The question is which biaxial strain in the (001) plane gives GaP (zinc blende) an isotopically pure lattice thermal conductivity at 300 K of 117.71 W/(m K), within 0.70 W/(m K). It was answered by calculations with PET-OMat-S+D3(BJ) in UPET 0.3.1. Bear in mind that we can only look at -0.75, 0, +0.75 and +1.5 %, since those are the settings for which runs can be done here.

The first run, at +0.75 %, gives 123.17 W/(m K).

That is too high, and one run alone does not show which way to move, so a second run was made at -0.75 %. It gives 131.54 W/(m K).

A straight line through the last two runs reaches the target at about +1.73 %. The nearest available setting is +1.5 %, which gives 117.32 W/(m K).

That meets the target within the tolerance, which ends the search after three runs.